Screening of crystals that contain gallium for a target bulk modulus

The 10 candidates are crystals that contain gallium, and the aim is a bulk modulus of 40.1 GPa within 4.0 GPa. Calculations use PET-OMat-S in UPET 0.3.1, one candidate per run.

Known mean nearest-neighbour distance of the candidates, from previous calculations:

| candidate | structure | mean nearest-neighbour distance (Å) |
|---|---|---|
| GaInN2 | Pmn2_1 | 2.0129 |
| Mn2GaRh | P4/mmm | 2.6408 |
| Al3GaSb3As | Amm2 | 2.6017 |
| ScGa2N3 | P3m1 | 1.9921 |
| Mn2GaAgSe4 | I-42m | 2.5058 |
| Ga4W | Immm | 2.4752 |
| Ga2InSb3 | P3m1 | 2.7205 |
| Al2GaIn3Sb3As3 | P31m | 2.6492 |
| GaFe3N | Pm-3m | 2.0124 |
| Sc3AlGaN5 | Cm | 2.1316 |

Previous results for crystals that contain gallium indicate that a larger mean nearest-neighbour distance mostly comes with a lower bulk modulus. Candidates were chosen with this in mind.

First candidate: Sc3AlGaN5. Result: 189.9 GPa. To bring the result down, Ga2InSb3 is calculated next, with a larger mean nearest-neighbour distance of 2.7205 Å. It gives 39.9 GPa. The crystal sought has been found.